**Which of the crystals that contain nickel has the wanted density**

We search 12 crystals that contain nickel for a density of 4.362 g/cm³, allowing 0.400 g/cm³. The candidates are calculated one after another with MACE-MPA-0, using MACE 0.3.16. The mean atomic mass of every candidate is already known and is listed below.

```
candidate	mean atomic mass (u)
CoNi (Imma)	58.81
Fe3Ni2 (Immm)	56.98
HfNi2Sn (Heusler)	103.65
NiPtRu2 (P2/m)	113.98
Fe2CoNi9 (Cmmm)	58.24
Ni2PCl (P-4m2)	45.95
Co2NiPtSi2Ge2 (P4mm)	71.63
MnFeNi6 (Cmmm)	57.87
Ni2Pt (Immm)	104.16
CoNi2Cu2 (I4/mmm)	60.68
BaSrNi2S6 (P-3m1)	53.47
La2NiS4 (I4/mmm)	66.39
```

In crystals that contain nickel, as earlier results show, the density is mostly higher where the mean atomic mass is higher. This points to which candidate to take.

We begin with HfNi2Sn. Its density comes out as 11.189 g/cm³.

To bring the value down, we pick a crystal whose mean atomic mass is lower: BaSrNi2S6, at 53.47 u. The result is 4.270 g/cm³.

This is the crystal we were looking for, so the search ends here.